# Finding the number of layers that gives PbSe (Cmcm) a chosen minimum direct gap

We want the number of layers at which PbSe (Cmcm) has a minimum direct gap of 1.00 eV, give or take 0.02 eV, and find it with PBE in GPAW. The crystal structures were relaxed beforehand with rev-vdW-DF2. The runs are restricted to 1, 2, 3 and 4 layers. No other settings can be used.

The first run, at 2 layers, gives 1.11 eV.

That is too high, and a single run does not show which way to go, so a second run is made at 3 layers. It gives 1.01 eV.

This meets the target of 1.00 eV within the tolerance, so no further runs are needed.